For Ga2O3 (corundum), the isotropic strain is sought at which the shortest interatomic distance equals 1.886 Å to within 0.003 Å. The shortest interatomic distance is calculated with PBEsol using the unnamed code. The accessible settings are limited to -3, -2.25, -1.5, -0.75 and 0 %, and the answer is therefore confined to these values.

The first run, at -0.75 %, gave 1.916 Å. Since the value so far is too high and stretching the lattice lengthens the bonds, the search continued with -2.25 %. This run gave 1.887 Å. The run at -2.25 % gives 1.887 Å, which satisfies the target. This concludes the search, which required two runs.